Screening crystals that contain chlorine for a chosen value of band gap

The question is which of 9 crystals that contain chlorine has a band gap of 2.33 eV to within 0.09 eV. The band gap is obtained candidate by candidate from PBE calculations in the unnamed plane-wave code.

We begin from the formation energies obtained in earlier calculations, shown for each candidate in the table that follows.

| candidate | structure | formation energy (eV/atom) |
|---|---|---|
| NaCuCl2 | P3m1 | -1.06 |
| Mn2BiCl | P-6m2 | 0.13 |
| CsTlClF2 | Imm2 | -1.94 |
| CaClF | P6_3/mmc | -3.12 |
| Rb2TiCl6 | Fm-3m | -1.87 |
| La2SbClF2 | P4mm | -2.68 |
| Cs4TiGeCl12 | R-3m | -1.68 |
| Zr2Pb2N3Cl3 | Pmm2 | -0.64 |
| Cs2Pb2I3Cl3 | P-4m2 | -1.31 |

Within crystals that contain chlorine, those with a higher formation energy have in earlier results mostly shown a smaller band gap, so the formation energy serves as a guide when choosing among the candidates.

For the first candidate, Mn2BiCl, the calculation gives 0.22 eV. The value is too low. A lower formation energy should help, so we take NaCuCl2, whose formation energy is -1.06 eV/atom, and obtain 0.99 eV. That is too low, so the next candidate should have a lower formation energy: Rb2TiCl6, with -1.87 eV/atom, which gives 2.18 eV. A linear estimate based on the last two results gives a formation energy of about -1.97 eV/atom, and CsTlClF2, with -1.94 eV/atom, is closest among the remaining candidates. Its result is 2.36 eV. This is the crystal we were looking for, so the search ends here after four runs.